### Which of the crystals of space group P2/c reaches the wanted band gap?

The goal is a band gap of 3.09 eV, within 0.10 eV, among 8 crystals of space group P2/c. We calculate candidates one by one with PBE in GPAW. We start from the formation energy of each candidate, which earlier calculations provide. These values appear in the table below.

| candidate | formation energy (eV/atom) |
|---|---|
| YNbO4 | -3.20 |
| ZrWO4 | -2.42 |
| YTaO4 | -3.26 |
| NbInO4 | -2.25 |
| ScTaO4 | -3.18 |
| NaAuTe4 | -0.26 |
| LaNbO4 | -3.16 |
| TaInO4 | -2.33 |

Among crystals of space group P2/c, a higher formation energy mostly goes with a smaller band gap, according to earlier results. This guides which candidate we try.

First comes TaInO4, with a result of 3.51 eV. Too high, so we pick NbInO4, with a higher formation energy of -2.25 eV/atom, and get 3.13 eV. The search therefore ends with this crystal as the one we are looking for.